To find a crystal with an electron affinity of 3.87 eV (within 0.08 eV) among 11 films with (11-20) faces, I ran PBEsol calculations in SIESTA, one candidate after another. Bear in mind that the structures were relaxed with a different method, PBE, before these runs. For each candidate, the band gap is known from earlier work, and I've listed it below.

| candidate | crystal structure | film | band gap (eV) |
|---|---|---|---|
| Al3Ga2As5(11-20) | R3m | 6.1 Å | 0.299 |
| GaInP2(11-20) | R3m | 8.1 Å | 1.361 |
| SnGeSiC(11-20) | R3m | 7.5 Å | 0.167 |
| GaInSbP(11-20) | R3m | 8.6 Å | 0.895 |
| CsMgCl3(11-20) | P6_3/mmc | 7.5 Å | 5.246 |
| CaZn2Sb2(11-20) | P-3m1 | 6.7 Å | 0.816 |
| YAl3N4(11-20) | P3m1 | 6.5 Å | 2.321 |
| Ga3AlAs4(11-20) | P3m1 | 4.1 Å | 1.883 |
| MgZnO2(11-20) | R3m | 6.5 Å | 2.100 |
| Li2TaNbO6(11-20) | R-3 | 7.8 Å | 2.594 |
| MgSiO3(11-20) | R3c | 9.8 Å | 3.299 |

Earlier results for films with (11-20) faces show that those with a larger band gap mostly have a smaller electron affinity, and I used that to guide the choice.

The search began with Ga3AlAs4(11-20), giving 3.61 eV. Being below the target, this pointed towards a smaller band gap, so I took GaInSbP(11-20) next, with a band gap of 0.895 eV, and got 3.83 eV. So this is the crystal in question, and the search ended after two runs.